**Formation energy across crystals of space group Cm: a screening study**

One candidate at a time, the formation energy of 12 crystals of space group Cm is calculated with rev-vdW-DF2 in VASP 6.6.1 until one lies within 0.030 eV/atom of −0.501 eV/atom. The table below lists the mean nearest-neighbour distance for each candidate, taken from earlier calculations.

| candidate | mean nearest-neighbour distance (Å) |
|---|---|
| ZnGe2SnO4 | 1.9605 |
| Ga3InS4 | 2.3714 |
| Ga2InSe3 | 2.5253 |
| AlIn7Se8 | 2.6256 |
| HfPtSnS6 | 2.4708 |
| Ti2W2Te7S | 2.6684 |
| W3TeSe2S3 | 2.4850 |
| AlB4As2N3 | 1.5977 |
| GaIn3Te2SeS | 2.6545 |
| VMo3Te4Se4 | 2.5880 |
| Ge2Sn2Se7S | 2.6034 |
| Ge2Sb4Te5Se3 | 2.9205 |

The choice draws on earlier results for crystals of space group Cm: those with a larger mean nearest-neighbour distance mostly show a higher formation energy.

A first calculation, for Ti2W2Te7S, yields a formation energy of −0.364 eV/atom. Since the result is above the target, the next candidate has a smaller mean nearest-neighbour distance. The choice is Ga2InSe3 (2.5253 Å), which gives −0.521 eV/atom. That value lies close enough to −0.501 eV/atom, and this crystal ends the search after two runs.